Formation energy as a selection criterion for crystals of space group R-3m that contain copper

Problem: from 15 crystals of space group R-3m that contain copper, find a crystal with a formation energy of -0.2324 eV/atom (tolerance 0.0200 eV/atom). The formation energy is computed with PBE in SIESTA for one candidate at a time. For all candidates the mean atomic mass is known in advance:

| candidate | mean atomic mass (u) |
|---|---|
| Co3Cu | 60.1 |
| AlCu2Ru | 63.8 |
| Al2Cu3Ir3 | 102.7 |
| Al3Cu | 36.1 |
| Al4CoCu | 38.4 |
| Cu2SbBr | 82.2 |
| NiCuRu2 | 81.1 |
| NbCu | 78.2 |
| CuAu3I4 | 145.3 |
| Mg2ZnCu3 | 50.8 |
| TaCu | 122.2 |
| Ni3Cu3Sn2 | 75.5 |
| Cu5Ir | 85.0 |
| Cu3Pd2 | 80.7 |
| AlCu2Ag | 65.5 |

The choice is guided by a trend seen in earlier results for crystals of space group R-3m that contain copper: where the mean atomic mass is higher, the formation energy is mostly higher.

First, CuAu3I4 is calculated, with a formation energy of -0.0308 eV/atom. This is too high, so a crystal with a lower mean atomic mass is taken next: TaCu, with 122.2 u. It gives 0.2736 eV/atom. The result for TaCu departs from the expected trend and takes the value away from the target, so the mean atomic mass cannot be all that matters. The search continues. Since the value exceeds the target, we turn to a crystal with a lower mean atomic mass, Al4CoCu (38.4 u). Its result is -0.2393 eV/atom. This matches the target of -0.2324 eV/atom within the tolerance. The crystal sought has been found.